The target is a minimum direct gap of 0.70 eV, within 0.10 eV. There are 12 crystals of four elements to choose from. Each is calculated in turn with PBEsol in Quantum ESPRESSO. Earlier calculations give the volume per atom of each candidate. The table lists these values.

```
candidate   structure  volume per atom (Å³)
Y6ScInN8         C2/m                 13.69
TaNbAg2O6         R-3                 11.89
Al2Ga2Sb3P       Amm2                 26.42
Zr2HfGeO8         I-4                 10.81
SrHfAl2O6      P4/mmm                  9.95
ScAl4GaN6        P3m1                 11.21
ScAlCO           R-3m                 11.49
V2GaInO8          P-1                 10.36
Si2GeSnO8        Cmm2                  9.26
Mg4SiSnO8       F-43m                 10.42
NaTi2BiO6          R3                 11.58
Cs2KAlI6        Fm-3m                 43.57
```

Earlier results for crystals of four elements show a trend. Those with a larger volume per atom mostly have a smaller minimum direct gap. We use this to guide the choice.

The search begins with Al2Ga2Sb3P. Its minimum direct gap is 0.17 eV.

The result is below the target. The next choice is Y6ScInN8, with a smaller volume per atom of 13.69 Å³. It gives 0.67 eV.

This is the crystal we were looking for. No more candidates are needed.